Finding the shear strain between [100] and [010] at which GeSn (Fmmm) reaches a target Fermi velocity

Calculations with PBEsol in GPAW are used to determine the shear strain between [100] and [010] at which the Fermi velocity of GeSn (Fmmm) equals 9.138 ×10⁵ m/s, within a tolerance of 0.010 ×10⁵ m/s. The crystal structures had been relaxed with r2SCAN before these calculations. Each run must use one of the following settings: 0, +1.2, +2.4 and +3.6 %.

We begin at 0 % and obtain 9.182 ×10⁵ m/s. An initial value above the target, obtained at the limit of the range, left settings on only one side to try. Next was +2.4 %: 9.050 ×10⁵ m/s. A straight line through the last two runs reaches the target at about +0.8 %. The nearest available setting is +1.2 %, which gives 9.145 ×10⁵ m/s. The result falls within the tolerance, and the search stops after three runs.